For TiPtSi (half-Heusler), we look for the biaxial strain in the (001) plane that brings the mean nearest-neighbour distance to 2.5478 Å, within 0.0007 Å. Each run uses PBE in VASP 6.6.1. We can only run calculations at -2.4, -1.6, -0.8 and 0 %, so those are the settings we have to work with.

The first run, at −1.6 %, gives 2.5433 Å. Right now we are too low. Here the physics helps: stretching a crystal usually moves its atoms apart. That points us to −0.8 %, which gives 2.5481 Å. Close enough: the result sits within the tolerance, so the search ends here.